**Searching point defects in crystals that contain sulfur for a chosen change in volume per atom**

To find a change in volume per atom of 5.5 %, within 0.2 %, among 10 point defects in crystals that contain sulfur, we evaluate the candidates one at a time with r2SCAN+D3(BJ) in VASP 6.6.1.

The following table reports the distance to the site's neighbours of each candidate as known from earlier calculations.

```
candidate  crystal structure                      defect  mean distance to neighbours (Å)
W2Te2SeS                P3m1  Cl-doped, cell of 24 atoms                           2.5583
ZrTiS4                 P-3m1                     3.12% P                           2.4574
ZrHfTe2S2                 Pm                      25% As                           2.6162
WMoSe2S2                 R3m  Sb-doped, cell of 24 atoms                           2.7149
TaS2                    R-3m  Te-doped, cell of 24 atoms                           2.7774
WMoTeS3                 P3m1   P-doped, cell of 24 atoms                           2.4358
VWMo2S8                 Pmm2                    6.25% As                           2.5320
AlPS4                   I222                     6.25% I                           2.7836
Zn5SeS4                  R3m                     8.33% P                           2.2955
BiSBr                   Pnma  Hf-doped, cell of 24 atoms                           2.6521
```

The choice follows a trend from earlier results for point defects in crystals that contain sulfur: those with a larger distance to the site's neighbours mostly have a larger change in volume per atom.

A calculation for Sb-doped WMoSe2S2, the first candidate, yields 1.1 %. Since the value is too low, the search moves to AlPS4 with 6.25% I, whose distance to the site's neighbours is larger at 2.7836 Å. Its result is 5.6 %. This meets the target of 5.5 %, so this crystal is the one sought.